Strain along [001] under uniaxial stress as a control on the volume per atom of ZrTiSn2O6 (Pmm2)

We want the volume per atom of ZrTiSn2O6 (Pmm2) at 14.70 Å³, within 0.01 Å³. Calculations with PBE in the unnamed code tell us which strain along [001] under uniaxial stress achieves this. We restrict the search to 0, +1, +2 and +3 %, since these are the only settings at which a run is possible.

Our first setting is 0 %. It gives 14.46 Å³. So far the result is too low. We know that stretching a crystal usually gives it more volume. This points us to +2 %, and the run there gives 14.62 Å³. If we draw a straight line through the last two results, it hits the target near +3.0 %. At +3 %, the nearest setting, we obtain 14.70 Å³. This is within the tolerance, so the search stops here.